**Searching among crystals that contain cadmium for a chosen maximum zone-centre phonon frequency without LO shift**

The question here is which of 12 crystals that contain cadmium has a maximum zone-centre phonon frequency without LO shift of 210.8 cm⁻¹, to within 20.0 cm⁻¹. I calculated the maximum zone-centre phonon frequency without LO shift of the candidates one after another with MACE-MPA-0+D3(BJ), using MACE.

Table 1 lists the bulk modulus of each candidate, taken from earlier calculations.

```
candidate     structure  bulk modulus (GPa)
Zn3Cd3Se5S         P3m1                  56
CdTe2              Pa-3                  42
Zn2Be3Cd2Te7        R3m                  54
MgZn2CdTe4           Pm                  45
Mg2Cd4SeS5         P3m1                  56
Sc2CdSnO6         P-3m1                  91
CdSe           wurtzite                  44
ZnCdSnO4           Pmma                 137
MgZnCd2O4            Cm                 103
Zn3Cd5Se8            Cm                  51
MgZnCdO3             Cm                 110
Cd2SiSnO6            R3                 147
```

Among crystals that contain cadmium, a higher bulk modulus has in earlier calculations mostly gone together with a higher maximum zone-centre phonon frequency without LO shift, and I relied on this to choose the next candidate.

I began with CdSe and found a maximum zone-centre phonon frequency without LO shift of 174.8 cm⁻¹. The value falls short of the target. I therefore chose a candidate with a higher bulk modulus, namely Zn3Cd5Se8 (51 GPa), and obtained 222.1 cm⁻¹. This matches the target of 210.8 cm⁻¹ within the tolerance, so the search ended here after two runs.